### Finding the strain along [001] under uniaxial stress at which NdAl2Ni (Cmcm) reaches a chosen uniaxial stress

Using VASP 6.6.1 with PBEsol, several runs were made to find the strain along [001] under uniaxial stress at which NdAl2Ni (Cmcm) has a uniaxial stress of 1.55 GPa, allowing a difference of 0.20 GPa. Calculations can only be carried out at the following settings: -2, -1, +1 and +2 %.

The first run, at -1 %, gives -0.79 GPa.

The current result is too low. From physics it is known that more stretching needs more tensile stress. Following this, the next run used +2 % and gave 1.64 GPa.

Since this lies within the tolerance, no further runs are needed.